AsTe3H (R-3): which pressure gives a lattice parameter a of 7.1463 Å, to within 0.0020 Å? Calculations with PBE+D3(BJ) in GPAW 26.7.0 should answer this. Only 0, 0.5, 1 and 2 GPa can be run, and nothing else is available.

Starting at 0 GPa gives 7.1563 Å. As the value is too high and pressure usually shortens the lattice parameters, the search moves to 0.5 GPa. This gives 7.1453 Å. That meets the target of 7.1463 Å within tolerance. No further runs needed.